This search covers 10 crystals that contain platinum. We seek a maximum zone-centre phonon frequency without LO shift of 418 cm⁻¹ within 8 cm⁻¹. Each candidate is calculated in turn with PET-OMat-S in UPET 0.3.1.

Earlier calculations give the mean nearest-neighbour distance of each candidate:

<table>
<tr><th>candidate</th><th>structure</th><th>mean nearest-neighbour distance (Å)</th></tr>
<tr><td>Zr2Ti2Pt3Si5</td><td>C2</td><td>2.52</td></tr>
<tr><td>AlCuPt</td><td>I4mm</td><td>2.58</td></tr>
<tr><td>PtIrWMo</td><td>Pmmm</td><td>2.75</td></tr>
<tr><td>Co2NiPt3</td><td>P-3m1</td><td>2.58</td></tr>
<tr><td>Al6Co2Pt</td><td>Immm</td><td>2.46</td></tr>
<tr><td>Al3CuPd3Pt</td><td>P4mm</td><td>2.62</td></tr>
<tr><td>CrFePt2P2</td><td>P-62m</td><td>2.32</td></tr>
<tr><td>Al2PtRh</td><td>C2/m</td><td>2.60</td></tr>
<tr><td>Mg2PtSn</td><td>P6_3/mmc</td><td>2.72</td></tr>
<tr><td>Fe5Co2Ni2Pt</td><td>P4/mmm</td><td>2.48</td></tr>
</table>

This trend holds for crystals that contain platinum in earlier results: a larger mean nearest-neighbour distance mostly means a lower maximum zone-centre phonon frequency without LO shift. It guides the next choice.

The first candidate is PtIrWMo. Its maximum zone-centre phonon frequency without LO shift comes out at 180 cm⁻¹.

Since the value is too low, we try CrFePt2P2. Its mean nearest-neighbour distance of 2.32 Å is smaller. The result is 411 cm⁻¹.

The result is close enough to 418 cm⁻¹, so this is the crystal looked for.